Using LDA in GPAW, I calculate the minimum direct gap of 14 crystals that contain tungsten one by one until one comes to 1.480 eV, within 0.040 eV. All calculations start from structures relaxed with another method, r2SCAN+D3(BJ).

Below is the mean atomic mass of all candidates, known before the search.

| candidate | structure | mean atomic mass (u) |
|---|---|---|
| WMoTe2Se2 | P-6m2 | 115 |
| WS2 | P6_3/mmc | 83 |
| WSeS | P6_3mc | 98 |
| W2MoS6 | Cm | 73 |
| WMoTe4 | Cm | 132 |
| WMoSe4 | Pmmn | 99 |
| WMoSe2S2 | P-3m1 | 84 |
| W2Mo2TeSe7 | Pm | 103 |
| W2MoSe2S4 | Cm | 83 |
| WSeS | Pm | 98 |
| WMo2S6 | P-6m2 | 63 |
| WMo3Se2S6 | Pm | 68 |
| W4TeSe4S3 | P3m1 | 106 |
| WMoS4 | P-3m1 | 68 |

Earlier results for crystals that contain tungsten show that those with a higher mean atomic mass mostly have a smaller minimum direct gap. I use this to choose the next candidate.

I start with WMoTe2Se2. The calculation gives 0.731 eV. The result is below the target. I therefore choose WMo3Se2S6, with a lower mean atomic mass of 68 u, and get 1.400 eV. I need a higher value, so I go to a crystal with a lower mean atomic mass. For WMo2S6, with 63 u, I get 1.497 eV. This is the crystal I was after, which ends the search.